**Tuning the band gap of Si2GeSnO8 (Pm) by biaxial strain in the (001) plane**

The aim is to find the biaxial strain in the (001) plane that brings the band gap of Si2GeSnO8 (Pm) to 3.48 eV, to within 0.02 eV. Calculations use r2SCAN+D3(BJ)-ATM in the unnamed plane-wave code. We can run at -1.5, -0.75, 0, +0.75 and +1.5 % only.

We start at +1.5 % and obtain 3.09 eV. Since the opening run used a limiting setting and its value was too low, only one side is left to try. Running 0 % next gives 3.27 eV. Next, a linear estimate: about -1.75 %. The nearest available setting is -1.5 %, and it gives 3.48 eV. Since this falls within the tolerance, no further run is needed.